# Data on PbS (rock salt): biaxial strain in the (111) plane and the resulting mean nearest-neighbour distance

Runs with PW91 in GPAW 26.7.0 are used to find the biaxial strain in the (111) plane at which PbS (rock salt) has a mean nearest-neighbour distance of 3.013 Å, to within 0.002 Å. Calculations are available only at the following settings: -1.5, 0, +1.5 and +3 %.

The search begins at +3 %, which gives 3.028 Å.

The next run uses 0 % and gives 2.997 Å. This choice follows from the value so far being too high, since stretching a crystal usually moves its atoms apart.

A straight line through the last two runs reaches the target at about +1.5 %. The nearest available setting is +1.5 %, which gives 3.012 Å.

This value is acceptable, being within the tolerance, and the search concludes with three runs in all.